Runs with PBE in VASP are used to find the biaxial strain in the (100) plane at which Si2GeN4 (Pm) reaches a mean nearest-neighbour distance of 1.767 Å. A deviation of up to 0.001 Å is accepted. Calculations are available only at -1.2, 0, +1.2 and +2.4 %.

A first calculation at 0 % yields 1.763 Å. A result that is too low calls for a change of setting. The change is chosen because stretching a crystal usually moves its atoms apart. +1.2 % is taken next. It yields 1.769 Å. Settings 0 % and +1.2 % are neighbours. One result lies above 1.767 Å, the other below it. Both are outside the tolerance. The closer result belongs to +1.2 % and is 1.769 Å. A linear estimate places the target at about +0.8 %.